Sought here is a crystal among 11 crystals that contain nitrogen with a shear modulus of 183 GPa, within 6 GPa. Values come from PBEsol in Quantum ESPRESSO, one candidate at a time. Earlier calculations give the formation energy of each candidate:

```
candidate           formation energy (eV/atom)
YAl2InN4 (I-4)                          -1.084
YScInN3 (I4mm)                          -1.225
Hf4C3N (Pm-3m)                          -1.306
Ga2PN (P-4m2)                           -0.273
TlNO3 (R3m)                             -0.656
Sc2AlInN4 (I4/mmm)                      -1.236
ZnSiN2 (R3m)                            -0.621
ScInN2 (Pmma)                           -0.913
CsLaCdN2 (Cmc2_1)                       -0.345
Li2ZrN2 (P-3m1)                         -1.263
ScZnAlSnN4 (Pm)                         -0.786
```

For crystals that contain nitrogen, a higher formation energy has mostly gone with a lower shear modulus in earlier results. The choice is guided by that. For YAl2InN4, the first candidate, the shear modulus is 58 GPa. With the value too low, Hf4C3N is tried next for its lower formation energy of -1.306 eV/atom. Result: 206 GPa. Linear estimate: a formation energy near -1.272 eV/atom. The closest remaining candidate is Li2ZrN2 at -1.263 eV/atom, which yields 120 GPa. Outcome: no crystal found. The results and the guiding rule point to a formation energy between -1.306 eV/atom and -1.263 eV/atom for the wanted crystal, with 183 GPa as the aim, yet no untried candidate lies in that interval. Runs made: three runs. Closest result: 206 GPa, for Hf4C3N.